For SiO2 (rutile), a lattice thermal conductivity at 300 K of 90.22 W/(m K) is wanted, within 1.00 W/(m K). The strain along [110] under uniaxial stress that gives it is found from PBEsol calculations in VASP 6.6.1. Runs are possible only at -2, -1, 0, +1 and +2 %.

A first run at 0 % gives 84.77 W/(m K). This result is too low. To find the direction, a second run is needed. At +2 %, it gives 66.49 W/(m K). By a linear estimate, about -0.6 % is needed. This is rounded to -1 %. There, 90.88 W/(m K) is obtained. The tolerance is met, so no further runs are needed.